**Picking a crystal by substitution energy from among point defects in crystals that contain chlorine**

Let's find a crystal among 15 point defects in crystals that contain chlorine whose substitution energy is 3.421 eV, within 0.200 eV. We run UPET with PET-OMat-S+D3(BJ) on one candidate at a time. We start from what earlier calculations tell us about the change in volume per atom of each candidate:

```json
[
  {"candidate": "CaCl2", "crystal structure": "Pnnm", "defect": "Te-doped, cell of 24 atoms", "change in volume (%)": 2.5},
  {"candidate": "HfTiCl8", "crystal structure": "P2", "defect": "V-doped, cell of 40 atoms", "change in volume (%)": -0.3},
  {"candidate": "KCl", "crystal structure": "rock salt", "defect": "Te-doped, cell of 32 atoms", "change in volume (%)": 3.2},
  {"candidate": "RbK2Cl3", "crystal structure": "I4/mmm", "defect": "Br-doped, cell of 30 atoms", "change in volume (%)": 1.1},
  {"candidate": "Bi2BrClO2", "crystal structure": "P4mm", "defect": "Hf-doped, cell of 24 atoms", "change in volume (%)": -1.7},
  {"candidate": "Cs2AgSbCl6", "crystal structure": "Fm-3m", "defect": "Br-doped, cell of 30 atoms", "change in volume (%)": 0.9},
  {"candidate": "Rb2AgMoCl6", "crystal structure": "Fm-3m", "defect": "S-doped, cell of 30 atoms", "change in volume (%)": -0.5},
  {"candidate": "CdCl2", "crystal structure": "R-3m", "defect": "Zn-doped, cell of 36 atoms", "change in volume (%)": -1.2},
  {"candidate": "BeCl2", "crystal structure": "Ibam", "defect": "Se-doped, cell of 30 atoms", "change in volume (%)": 1.0},
  {"candidate": "MgCl2", "crystal structure": "CdI2 type", "defect": "Ag-doped, cell of 27 atoms", "change in volume (%)": 1.1},
  {"candidate": "Ba2Zr6BCl17", "crystal structure": "I4/m", "defect": "S-doped, cell of 26 atoms", "change in volume (%)": -0.5},
  {"candidate": "Na2HCl", "crystal structure": "R-3m", "defect": "Se-doped, −0.8% biaxial strain in the (0001) plane, cell of 28 atoms", "change in volume (%)": -0.1},
  {"candidate": "Ag3Br2Cl", "crystal structure": "P-3m1", "defect": "Hg-doped, cell of 24 atoms", "change in volume (%)": 1.7},
  {"candidate": "Cs2YAgCl6", "crystal structure": "Fm-3m", "defect": "Te-doped, cell of 30 atoms", "change in volume (%)": 2.2},
  {"candidate": "HfCl4", "crystal structure": "P2/c", "defect": "Se-doped, cell of 30 atoms", "change in volume (%)": 0.6}
]
```

We can use a trend from earlier results: among point defects in crystals that contain chlorine, the change in volume per atom and the substitution energy mostly rise together. So when the substitution energy should be higher, we pick a candidate whose change in volume per atom is larger. First up is Te-doped CaCl2, with a substitution energy of 3.915 eV. The result exceeds the target, so a smaller change in volume per atom is needed. Te-doped Cs2YAgCl6 has 2.2 % and gives 3.479 eV. So this crystal is the one we wanted, and we are done.